A screen of sheets that contain titanium for a given ionisation energy

This record asks which of 9 sheets that contain titanium has an ionisation energy of 5.0 eV, to within 0.1 eV. The ionisation energy is calculated for one candidate at a time with r2SCAN in VASP 6.6.1. The table below lists the band gap of each candidate, taken from earlier calculations.

| candidate | band gap (eV) |
|---|---|
| ZrHf2TiS8 | 1.1 |
| HfTiS4 | 0.7 |
| TiO2 | 3.1 |
| TiSnS4 | 0.4 |
| ZrTiSe2S2 | 0.2 |
| TiPt2TeSe4S | 0.2 |
| Zr2HfTiS8 | 1.1 |
| TiCrCl6 | 0.6 |
| Zr3TiS8 | 1.1 |

Among sheets that contain titanium, a larger band gap has mostly gone with a higher ionisation energy in earlier results. The search used this as a guide.

The search begins with HfTiS4, whose ionisation energy comes out at 6.4 eV.

To bring the value down, a candidate with a smaller band gap is needed. TiPt2TeSe4S, whose band gap is 0.2 eV, gives 5.0 eV.

As this is close enough to the target of 5.0 eV, no further crystals were examined.